This search covers 10 films with (110) faces. The target ionisation energy is 10.12 eV, with a tolerance of 0.20 eV. One candidate at a time is calculated with HSE06@PBE, using GPAW. The geometries come from an earlier relaxation with PBE, a separate method.

Earlier calculations give the band gap of each candidate. The table lists them.

\begin{tabular}{lrrr}
\hline
candidate & crystal structure & film & band gap (eV) \\
\hline
ZnS(110) & zinc blende & 3.8 Å & 3.94 \\
Na2Se(110) & antifluorite & 19.4 Å & 2.75 \\
BaTe(110) & rock salt & 22.6 Å & 2.00 \\
AlP(110) & zinc blende & 17.5 Å & 1.89 \\
ZnCl2(110) & I-42d & 10.3 Å & 5.11 \\
SrCa2F6(110) & Immm & 13.0 Å & 8.52 \\
MgO(110) & zinc blende & 8.2 Å & 4.33 \\
Na2Te(110) & antifluorite & 15.5 Å & 2.74 \\
Al2Ga2PN3(110) & Fmm2 & 4.8 Å & 1.81 \\
CsRbGeF6(110) & F-43m & 9.5 Å & 8.11 \\
\hline
\end{tabular}

Earlier results for films with (110) faces show a pattern. Those with a larger band gap mostly have a higher ionisation energy. This guides our choice among them.

1. The first candidate is AlP(110). Its ionisation energy comes out at 6.18 eV.
2. This is below the target. A larger band gap should help. CsRbGeF6(110) has a band gap of 8.11 eV, and its result is 10.02 eV.

The value meets the target of 10.12 eV. The search ends with this crystal.